Task: among 11 crystals that contain manganese, find one with a mean nearest-neighbour distance of 1.91 Å ± 0.04 Å. Candidates are calculated one by one with SevenNet-l3i5 in SevenNet.

Known mean atomic masses of the candidates:

```
candidate     structure  mean atomic mass (u)
Mn3Ge        Cu3Au type                    59
Mn2FeSi         Heusler                    48
Mn2GeO4          spinel                    35
MnGa4             Im-3m                    67
NbMnP              Pnma                    60
MnGaCo2         Heusler                    61
CaMnPb2          I4/mmm                   127
MnIn4Ni8Re3       Pm-3m                    96
MgMn2Te3          P-3m1                    86
VMnB2O6             R-3                    22
MnCoCu3Pd3        P-4m2                    78
```

For crystals that contain manganese, a higher mean atomic mass has mostly been found together with a larger mean nearest-neighbour distance in earlier results. The next candidate was selected on this basis.

CaMnPb2 is calculated first: 3.10 Å. Too high. Next is Mn2FeSi, whose mean atomic mass is lower (48 u). Result: 2.43 Å. This is too high, so a crystal with a lower mean atomic mass is taken next: VMnB2O6, with 22 u. It gives 1.53 Å. A straight line through the last two results puts the target at a mean atomic mass of about 33 u. Of those left, Mn2GeO4 comes nearest (35 u) and gives 1.93 Å. With this result the search ends, since this crystal is the one being looked for.